**Finding the pressure that gives YNi2Si2 (I4/mmm) a chosen lattice parameter a**

For YNi2Si2 (I4/mmm), the lattice parameter a should reach 3.9038 Å, within 0.0040 Å. The pressure needed is found with PW91 in SIESTA 5.4.2. Calculations are available only at 0, 2, 4, 6 and 8 GPa.

The first result, at 0 GPa, is 3.9780 Å. The value so far is too high. Since pressure usually shortens the lattice parameters, the next setting is 4 GPa, which gives 3.9412 Å. By a straight line through the last two points the target lies at about 8.1 GPa. The run at 8 GPa, nearest to it, gives 3.9024 Å. That lies close enough to the target of 3.9038 Å, and the search stops here.